Here is our question. At which strain along [0001] under uniaxial stress does the mean nearest-neighbour distance of LiAuSn2 (P-3m1) reach 2.7365 Å, within 0.0010 Å? We answer it with TPSS calculations in VASP 6.6.1. Only the following settings can be chosen for a run: -1.5, -1, -0.5 and 0 %.

At 0 %, the first calculation yields 2.7558 Å. The current value is too high. Here the physics helps, since stretching a crystal usually moves its atoms apart. The next setting is therefore -0.5 %. It gives 2.7495 Å.

A linear estimate from the last two runs points to about -1.53 %. We cannot use that exact value. The closest setting is -1.5 %, and it gives 2.7367 Å. The result at -1.5 % is 2.7367 Å. That lies within the tolerance. The search ends here.